For LiF (rock salt), we look for the share of Li replaced by Na at which the volume per atom equals 12.344 Å³ to within 0.200 Å³. Each run uses PBE+D3(BJ) in GPAW 26.7.0. The available runs cover 0, 33.3, 66.7 and 100 % and no other settings.

A first run at 66.7 % yields 11.014 Å³.

This is too low, and one run does not show which way to go. A second run at 0 % gives 8.178 Å³.

The straight line through the last two results meets the target at roughly 98 %. Running at the nearest setting, 100 %, gives 12.366 Å³.

That meets the target of 12.344 Å³ within the tolerance. The search ends after three runs.